The question is which share of Cd replaced by Ca gives ZnCd3O4 (P-43m) a mean nearest-neighbour distance of 2.112 Å, within a tolerance of 0.002 Å. Each step is a calculation with PBE, carried out in GPAW. Runs are available at 0, 33.3, 66.7 and 100 % and at no other settings.

At 100 %, the opening run comes out at 2.134 Å. The search began at the edge of the range, where the result turned out too high. That narrowed the options to settings on one side only, and the following run, with 33.3 %, gives 2.099 Å.

On a linear estimate, the target lies at about 58 %. The nearest setting that can be used is 66.7 %, and it gives 2.113 Å. With that, the target of 2.112 Å is met within the tolerance, and three runs turned out to be enough.